### Which biaxial strain in the (001) plane gives the isotopically pure lattice thermal conductivity at 300 K we want for SiO2 (rutile)

This search looks for the biaxial strain in the (001) plane at which the isotopically pure lattice thermal conductivity at 300 K of SiO2 (rutile) hits 90.84 W/(m K) to within 2.00 W/(m K), using PBEsol as implemented in Quantum ESPRESSO. Runs are possible only at -0.8, 0, +0.8 and +1.6 %.

We start at 0 % and get 80.24 W/(m K). We are below the target and do not yet know which way to move. So the next run is at +1.6 %, which gives 59.27 W/(m K). From the last two runs, a straight line predicts the target at roughly −0.81 %. The nearest setting on offer is −0.8 %. It yields 91.39 W/(m K). That is within the tolerance, so the search ends here.

All runs from the steps above are gathered here in order of execution.

```
strain (%)  lattice thermal conductivity at 300 K, single isotopes (W/(m K))
0                                                                      80.24
1.6                                                                    59.27
−0.8                                                                   91.39
```